Sought is a crystal among 10 crystals that contain tin whose volume per atom lies within 0.7 Å³ of 9.2 Å³. Calculations use r2SCAN in the unnamed code, one candidate after another.

For all candidates, the mean atomic mass is given below:

| candidate | mean atomic mass (u) |
|---|---|
| Nb2GeSn (P-6m2) | 94 |
| Si2SnCO8 (Cmmm) | 26 |
| Si11Sn (R3) | 36 |
| SnCO4 (C2/m) | 32 |
| AgSn (R-3m) | 113 |
| Ba3Sn2Te7 (I4/mmm) | 129 |
| V6SiSn (Pm-3) | 57 |
| InAuSn2 (P4/mmm) | 137 |
| NiAg5Sn2 (Pm) | 104 |
| CdSn4Te5 (I4) | 123 |

Earlier results for crystals that contain tin show that those with a higher mean atomic mass mostly have a larger volume per atom. This guides the choice of the next candidate.

1. Candidate one, Nb2GeSn, has a volume per atom of 26.0 Å³.
2. That is too high, so a crystal with a lower mean atomic mass comes next: Si2SnCO8, with a mean atomic mass of 26 u. It gives 8.8 Å³.

This is the crystal that was looked for, so the search ends here.